At which share of K replaced by Na does the volume per atom of K2Ag4S3 (C2/m) come to 20.9 Å³, within 0.1 Å³? Calculations with PBEsol in VASP are used to answer this. Calculations are available only at the following settings: 0, 25, 50, 75 and 100 %.

The search begins at 75 %, which gives 20.3 Å³. Too low so far. To find out which way to move, a second run is made at 50 %, and it yields 21.0 Å³. The result agrees with the target of 20.9 Å³ within the tolerance, so the search stops here. Interpolated between the runs, the setting for exactly 20.9 Å³ is about 53.6 %.